The aim is to find, among 8 crystals that contain copper, one whose Fermi velocity equals 3.4 ×10⁵ m/s within 0.3 ×10⁵ m/s. Candidates are calculated one at a time with PBEsol, using VASP. The following table lists the mean nearest-neighbour distance of the candidates, taken from earlier calculations.

| candidate | structure | mean nearest-neighbour distance (Å) |
|---|---|---|
| FeCoCu | P3m1 | 2.444 |
| AlCuPt | I4mm | 2.568 |
| AlCu3 | Cu3Au type | 2.571 |
| InCuSn2 | P-3m1 | 2.741 |
| CuAgPdSn | F-43m | 2.744 |
| NiCu | P-3m1 | 2.458 |
| CuAgAu2 | Heusler | 2.728 |
| NiCuIrRu | P4mm | 2.529 |

Earlier results for crystals that contain copper link a larger mean nearest-neighbour distance to a higher Fermi velocity in most cases, and the candidates are chosen accordingly. We start with AlCuPt, which gives 8.4 ×10⁵ m/s. To lower the result, we select FeCoCu, with a smaller mean nearest-neighbour distance of 2.444 Å. Its value is 2.7 ×10⁵ m/s. The linear estimate from the last two results places the target near a mean nearest-neighbour distance of 2.459 Å. The closest remaining candidate is NiCu, at 2.458 Å, which yields 2.6 ×10⁵ m/s. The value for NiCu lies further from the target than expected from the mean nearest-neighbour distance. This shows that the mean nearest-neighbour distance is not all that counts. The search proceeds. To raise the result, we select NiCuIrRu, with a larger mean nearest-neighbour distance of 2.529 Å. Its value is 3.4 ×10⁵ m/s. This crystal meets the target, and no further candidates are examined.